The band gap of Zn2Cd2SeS3 (P3m1) should come to 1.565 eV, within 0.040 eV. Runs with r2SCAN in VASP search for the share of Se replaced by Te that gives it. Runs are possible only at 0, 33.3, 66.7 and 100 %.

The search starts at 66.7 %, which gives 1.170 eV. Too low. One run gives no direction, so the second is at 100 %, giving 0.797 eV. A straight line through the last two runs reaches the target at about 31 %. The nearest available setting, 33.3 %, gives 1.478 eV. Still short of the target, the search goes further to 0 %: 1.685 eV. The target of 1.565 eV falls between the results for 0 % and 33.3 %, and neither is close enough. The best available is 33.3 %, with 1.478 eV. Interpolating linearly between the two gives about 19 %.